The question is which of 11 crystals of space group I4mm has an effective electron mass of 0.50 mₑ, within 0.02 mₑ. The effective electron mass is calculated with r2SCAN in VASP, one candidate at a time. Before these calculations, the structures had been relaxed with a different method, PBEsol.

Previous calculations have already provided the band gap of all candidates, as shown here:

| candidate | band gap (eV) |
|---|---|
| Na4Ag4Te2SeS | 0.7 |
| Cs2Au2I5Cl | 0.4 |
| Sr3HfSnO7 | 3.8 |
| RbKMnF4 | 2.4 |
| KNaMnF4 | 1.8 |
| LuScInN3 | 0.8 |
| LaScInN3 | 0.5 |
| CsKMnF4 | 2.7 |
| KMnTlF4 | 1.7 |
| Sr3ZrHfO7 | 3.9 |
| Ca4SbPO | 1.5 |

Earlier results for crystals of space group I4mm show that those with a larger band gap mostly have a larger effective electron mass. That is a useful guide when choosing the next candidate.

I started with LuScInN3, which gives 0.30 mₑ.

That is too low, so the next candidate should have a larger band gap: RbKMnF4, with 2.4 eV. It gives 0.51 mₑ.

So this crystal is the one, found after two runs.